This section describes a search among 10 crystals that contain silver for a density of states near the Fermi level of 0.15 states/eV per atom, within a tolerance of 0.01 states/eV per atom. Each candidate was calculated in turn with PBEsol+D3(BJ) as implemented in GPAW.

The table below gives the volume per atom for each candidate, as obtained in earlier calculations.

| candidate | structure | volume per atom (Å³) |
|---|---|---|
| SrAgO2 | P4/mmm | 14.1 |
| Ag2AuBi | P-6m2 | 19.5 |
| Ag2AuSn | P-3m1 | 18.0 |
| Ag2AuSb | P-6m2 | 18.3 |
| MgAg | CsCl type | 16.7 |
| CdAg2Au | P-3m1 | 16.7 |
| Ag3IO | Pm-3m | 18.1 |
| Ag2AuSb | P-3m1 | 18.4 |
| InAg2Au | P-6m2 | 17.4 |
| InAg2Au | P-3m1 | 17.4 |

Among crystals that contain silver, a larger volume per atom mostly goes with a higher density of states near the Fermi level, according to earlier results. This guides which candidate to try next.

The first candidate is Ag3IO, whose density of states near the Fermi level comes out as 0.26 states/eV per atom. The value lies above the target. A crystal with a smaller volume per atom is therefore next: MgAg, whose volume per atom is 16.7 Å³. It gives 0.26 states/eV per atom. This is above the target, so we turned to SrAgO2, whose volume per atom of 14.1 Å³ is smaller. Its result is 0.15 states/eV per atom. This crystal therefore meets the requirement, and no further candidates need to be calculated.